# Which of the crystals that contain oxygen meets a set density

The goal is a density of 5.481 g/cm³, within 0.200 g/cm³, among 12 crystals that contain oxygen. Each candidate is calculated in turn, using PBE in VASP 6.6.1. For guidance, the known mean atomic mass of every candidate is listed here.

```
candidate	structure	mean atomic mass (u)
Ni2CuO3	I4/mmm	38
Zn4SeO3	I-42m	49
MgZr2O3	C2/m	42
SiO2	P2_12_12_1	20
GaBi2O3	P-4m2	89
TaBiO4	Cmcm	76
Zn5O3	P-6m2	47
IrO	CsCl type	104
CaGa2O2	C2/m	42
Zn3O	Pm-3n	53
MgBe2Te2O	P-3m1	52
InBiO	P4/nmm	113
```

Guiding the search is a trend seen earlier in crystals that contain oxygen, whose members with a higher mean atomic mass mostly show a higher density.

First up is GaBi2O3: 8.009 g/cm³.

Above target, so we choose a lower mean atomic mass. TaBiO4 (76 u) gives 8.605 g/cm³.

This run on TaBiO4 went the wrong way, showing that mean atomic mass is not the only factor. We continue the search. With the result too high, we turn to Zn4SeO3, which has a lower mean atomic mass (49 u). Result: 5.512 g/cm³.

Here the search ends, since this is the crystal that was looked for.